The question is at which biaxial strain in the (001) plane the mean nearest-neighbour distance of HfTi3Si8 (C222) reaches 2.55 Å, within 0.01 Å. I answer it with SevenNet-l3i5 calculations in SevenNet. The protocol allows runs at -1, 0, +1 and +2 % and at no other settings.

I begin with a run at 0 % and obtain 2.57 Å. The result so far is too high. Since stretching a crystal usually moves its atoms apart, I move to −1 %, which gives 2.55 Å. This is within the tolerance, so I stop here.